The target is a volume per atom of 7.350 Å³, within 0.400 Å³, among 11 crystals that contain hydrogen. Calculations with MACE-MPA-0+D3(BJ) in MACE 0.3.16 were done for one candidate at a time.

The mean atomic mass of each candidate is already known and is listed in the table below.

| candidate | structure | mean atomic mass (u) |
|---|---|---|
| LiH2N | Pccn | 5.74 |
| SrMgFeH6 | F-43m | 19.31 |
| Na2ScH4ClO4 | P4/nmm | 16.20 |
| La2HSe2I | Pmm2 | 93.94 |
| LiBH8O7 | P-1 | 8.11 |
| BaH2 | Pnma | 46.45 |
| Cd3H4O5 | P-3m1 | 35.10 |
| CaLiSnHO4 | P2_1 | 28.84 |
| MgZnH4O4 | P2/m | 15.77 |
| LiH3CS3 | Pna2_1 | 14.77 |
| CsAsH2O4 | P2_1/m | 34.23 |

The choice of candidates was guided by earlier results for crystals that contain hydrogen, in which a higher mean atomic mass is mostly accompanied by a larger volume per atom.

I began with BaH2, which gives 17.608 Å³.

The value is above the target, so the next candidate has a lower mean atomic mass. This is LiH2N (5.74 u), which gives 7.442 Å³.

Since this is within the tolerance, the search ended here with the crystal that was being looked for, having needed two runs.